**Ionisation energy of sheets that contain antimony: locating a target value**

Which of the 8 sheets that contain antimony has an ionisation energy of 4.810 eV, within 0.040 eV, is found by calculating candidates in turn with LDA in SIESTA. Earlier calculations give the band gap for each candidate, as listed below.

```
candidate	form	band gap (eV)
BiSbTe2Se	2 layers	0.43
Sb4Te5Se	2 layers	0.31
NaSbTeSe	single layer	0.32
BiSbTeSe2	single layer	0.87
SnSb2Te4	2 layers	0.33
Sb2Te3	3 layers	0.27
BiSbI6	single layer	2.26
BaSb2Te4	single layer	0.86
```

In earlier results for sheets that contain antimony, the band gap and the ionisation energy mostly rise together: a larger band gap, a higher ionisation energy. This trend guides the search among the candidates.

For BiSbTe2Se, the first candidate, the calculated ionisation energy is 5.184 eV.

Too high. Next is a crystal with a smaller band gap, namely Sb2Te3 (0.27 eV), which gives 4.824 eV.

The result is within the tolerance, so this is the crystal that was looked for.